Searching crystals that contain titanium for a chosen density of states near the Fermi level

The goal was to find, among 12 crystals that contain titanium, a crystal with a density of states near the Fermi level of 0.848 states/eV per atom, give or take 0.020 states/eV per atom. Candidates were calculated one by one with PBEsol in VASP. Below are the candidates together with their mean nearest-neighbour distance, as found in earlier calculations.

```
candidate,mean nearest-neighbour distance (Å)
Ti3VC2N2 (R3m),2.093
TiCu2AgW (I4mm),2.671
TiMoSeS (P3m1),2.458
HfTiNbWN4 (P2/m),2.155
TiTaAlC (P-3m1),2.311
Zr2TiNbSi2C2 (Pmm2),2.285
TiP (rock salt),2.466
TiCo4Mo (F-43m),2.436
TiTaSi2 (Cmmm),2.559
TiNiSi4 (R-3m),2.353
TiAl3Ni4 (Im-3m),2.505
TiHS2 (Cmcm),2.008
```

The choice of candidates drew on a pattern seen earlier in crystals that contain titanium: where the mean nearest-neighbour distance was larger, the density of states near the Fermi level was mostly higher as well.

1. TiTaAlC was calculated first. Its density of states near the Fermi level came to 0.273 states/eV per atom.
2. Too low, and the search moved to a larger mean nearest-neighbour distance, choosing TiTaSi2 (2.559 Å), which gave 0.544 states/eV per atom.
3. Since the value was below the target, TiCu2AgW was tried next, with a larger mean nearest-neighbour distance of 2.671 Å. The result was 0.860 states/eV per atom.

That was close enough to 0.848 states/eV per atom, so this crystal was the one the search had been looking for. It took three runs.